The target is a bulk modulus of 181.29 GPa, within 7.00 GPa. The candidates are 9 crystals that contain boron. Each run uses PET-MAD-S 1.6 in UPET 0.3.1 on one candidate. Earlier calculations give the formation energy for every candidate. They are listed below.

| candidate | formation energy (eV/atom) |
|---|---|
| CaB6 (Pm-3m) | -0.494 |
| AlGaB2N4 (P3m1) | -0.851 |
| Al3B2As3P2 (Imm2) | -0.251 |
| B8Sb3As2P3 (P3m1) | 0.043 |
| AlB4N5 (R3m) | -1.166 |
| In4B3P7 (R3m) | 0.025 |
| Al2GaIn2B3P8 (Pm) | -0.232 |
| In2BSb2As (Imm2) | 0.098 |
| InBAsN (R3m) | -0.188 |

The choice of candidates is guided by earlier results. For crystals that contain boron, those with a higher formation energy mostly have a lower bulk modulus. Al2GaIn2B3P8 is calculated first. It gives 95.39 GPa. The target is higher than this. A lower formation energy is needed. AlGaB2N4, with -0.851 eV/atom, yields 260.03 GPa. A linear estimate from the last two results gives a formation energy of about -0.555 eV/atom. The closest remaining candidate is CaB6, with -0.494 eV/atom. Its result is 139.00 GPa. This search found no crystal that meets the target of 181.29 GPa. After three runs, the expected formation energy lies between -0.851 eV/atom and -0.494 eV/atom. None of the candidates not yet tried has a value there. The closest result came from CaB6, at 139.00 GPa.